# The density of Sn2P2O7 (P2_1/c) as a function of the biaxial strain in the (001) plane

For Sn2P2O7 (P2_1/c), the goal is a density of 3.89 g/cm³ within 0.02 g/cm³, and PBEsol calculations in VASP are used to find the biaxial strain in the (001) plane that achieves it. Because the runs could be performed only at -1.5, 0, +1.5 and +3 %, the search for the wanted value is restricted to these settings.

We begin at 0 %, which yields 4.10 g/cm³. The value so far was too high. Because stretching a crystal usually lowers its density, the next run used +3 %, which gave 3.88 g/cm³. This lies within the tolerance, so the search ends here.